## Which strain along [0001] under uniaxial stress brings the volume per atom of Ca2HN (P-3m1) to a set value?

Which strain along [0001] under uniaxial stress gives Ca2HN (P-3m1) a volume per atom of 15.31 Å³, to within 0.02 Å³? Runs with PBEsol in Quantum ESPRESSO settle the question. Only the settings -3, -2, -1 and 0 % are available for runs.

The first run, at 0 %, gives 15.75 Å³. So far the result is too high. We know that stretching a crystal usually gives it more volume. This tells us which side to search, and the next run uses −1 %, which gives 15.59 Å³. A straight line through the last two runs reaches the target at about −2.7 %. The nearest available setting is −3 %, which gives 15.30 Å³. This lies within the tolerance, so the search stops.

All runs from the steps above appear in the next table, in the order in which they were made.

| strain (%) | volume per atom (Å³) |
|---|---|
| 0 | 15.75 |
| −1 | 15.59 |
| −3 | 15.30 |